This page tracks a search through 9 crystals that contain titanium for a Fermi velocity of 2.82 ×10⁵ m/s within 0.06 ×10⁵ m/s, with each candidate calculated separately in GPAW 26.7.0 at the PBE+SOC level. Structure relaxation was done separately with PBEsol before the calculations shown here. The following table lists the mean atomic mass of all candidates, which is already available.

| candidate | structure | mean atomic mass (u) |
|---|---|---|
| Ti2W | I4/mmm | 93 |
| TiTaRu2 | P4/mmm | 108 |
| TiRu2Mo | P4/mmm | 86 |
| TiAg | P4/nmm | 78 |
| TiTa | P-3m1 | 114 |
| Ti2SiGe | Pmmm | 49 |
| TiNbSi2 | Cmmm | 49 |
| TiAl3 | I4/mmm | 32 |
| TiNbRu2 | P4/mmm | 86 |

The choice is guided by a pattern seen in earlier results for crystals that contain titanium: a higher mean atomic mass mostly comes with a lower Fermi velocity. For TiAl3, the first candidate, the calculation yields 4.72 ×10⁵ m/s. The target lies below this value. The next crystal should have a higher mean atomic mass, and TiTaRu2, at 108 u, is chosen. Its result is 3.42 ×10⁵ m/s. Because the result is too high, we choose TiTa next, whose mean atomic mass of 114 u is higher. Its value is 2.82 ×10⁵ m/s. With this result the search is complete, as this crystal is the one we set out to find.